We sought the thickness of a film with (100) faces at which the electron affinity of PbO2 (rutile) reaches 7.323 eV to within 0.030 eV, using N12 calculations in VASP. Runs are available at 5, 7.5, 10 and 12.5 Å and at no other settings.

An initial calculation at 10 Å returned 7.178 eV. The value is too low, and one point alone does not indicate the direction of the trend. A second run at 5 Å gave 6.784 eV. This moved away from the target. We therefore turned to the opposite side and calculated at 12.5 Å, obtaining 7.340 eV. With this value inside the tolerance, the search was concluded.